The task was to determine at which pressure Se2C (rutile) has a band gap of 2.36 eV to within 0.07 eV. I answered it with HSE06 runs in the unnamed plane-wave code. All structures used here had first been relaxed with r2SCAN+rVV10. Calculations can be carried out at 0, 1.5, 3, 4.5 and 6 GPa and at no other setting.

I began with a run at 0 GPa, which gave 2.93 eV. I started at the end of the available range and got a value that was too high. That leaves only the settings on one side, and I continued with 1.5 GPa, which gave 2.32 eV.

The result lies within the tolerance of the target, so no further runs are needed. The exact target of 2.36 eV corresponds to roughly 1.40 GPa, interpolated between the runs.